Which share of Ca replaced by Pb gives CaS (rock salt) a linear thermal expansion coefficient at 300 K of 12.5 ×10⁻⁶/K? We accept any result within 0.5 ×10⁻⁶/K. To find out, we run PET-OMAD-S calculations in UPET. Keep in mind that only a few settings are available. They are 0, 25, 50, 75 and 100 %.

Our starting point is 100 %. There the calculation gives 22.5 ×10⁻⁶/K. The first run sat at one end of the range of settings, and its result came out too high. That leaves settings on one side only. The next run, at 50 %, gives 16.7 ×10⁻⁶/K. The last two runs define a straight line. That line hits the target near 14 %. We run at 25 %, the nearest setting, and obtain 13.8 ×10⁻⁶/K. We moved in the right direction, but not far enough. The next run is further on, at 0 %. It gives 12.2 ×10⁻⁶/K. That is what we wanted. The target of 12.5 ×10⁻⁶/K is reached within the tolerance, and the search ends after four runs.